# Screening crystals of three elements by band gap

Among 13 crystals of three elements, I looked for one with a band gap of 4.00 eV, within 0.20 eV, calculating the band gap with PBE0 in VASP for one candidate at a time. The calculations used crystal structures that had previously been relaxed with r2SCAN. The known values of mean atomic mass for the candidates are these:

```
candidate                  mean atomic mass (u)
NaInSe2 (I-42d)                            73.9
GaIn2As3 (I-4m2)                           87.4
Al3InN4 (Cm)                               31.5
Ti2Si3C5 (P3m1)                            24.0
GaInAs2 (R3m)                              83.6
GaIn2Sb3 (I-4m2)                          110.8
Al6Sb5As (Cm)                              70.5
ZrHfO4 (I-4m2)                             55.6
Tl4PbTe3 (I4/mcm)                         175.9
GaInSb2 (R3m)                             107.0
SrSnO3 (cubic perovskite)                  50.9
Ca4IBr7 (Cm)                               70.5
ZrZnO3 (R-3)                               40.9
```

Earlier results for crystals of three elements show that those with a higher mean atomic mass mostly have a smaller band gap. I used this to guide the choice of candidates. Starting with GaInSb2, I obtained a band gap of 0.74 eV. The result being too low, the next candidate was SrSnO3, which has a lower mean atomic mass (50.9 u). It gave 3.86 eV. The search can stop here, as this crystal matches the target value, 4.00 eV.